**Which of the crystals of space group Imm2 has the wanted formation energy?**

Among 14 crystals of space group Imm2, we want one whose formation energy is -0.2817 eV/atom, within 0.0600 eV/atom. The formation energy comes from PBEsol calculations in the unnamed plane-wave code, one crystal at a time.

We already know the mean atomic mass of all candidates. The table gives it.

```
candidate       mean atomic mass (u)
ZnCdHgSe3                        103
AlGa2SbP2                         58
TaWC2                             97
LuYIn2O6                          59
Hg3Te2Se                         156
Ir3Ru                            169
Ba3In2Se3O3                       84
Ga2InSb3                         103
Ti3Al3Co2IrRu3                    70
Mg4CdSe4S                         56
InB2PN2                           33
Cu2SnS3                           57
ZnHgSnTe3                        128
Ti2VMoN2                          45
```

Earlier results for crystals of space group Imm2 show a pattern. Those with a higher mean atomic mass mostly have a higher formation energy. This guides our choice.

First we calculate InB2PN2. Its formation energy is -0.4971 eV/atom. Too low. We move to a higher mean atomic mass and choose Ti2VMoN2, whose mean atomic mass is 45 u. The result is -1.0746 eV/atom. For Ti2VMoN2, the value went the wrong way. The rule of thumb does not hold here. The mean atomic mass is not the only factor. The search goes on. Since the value is too low, TaWC2 is tried next for its higher mean atomic mass of 97 u. It gives -0.2497 eV/atom. This matches the target of -0.2817 eV/atom. The search ends here.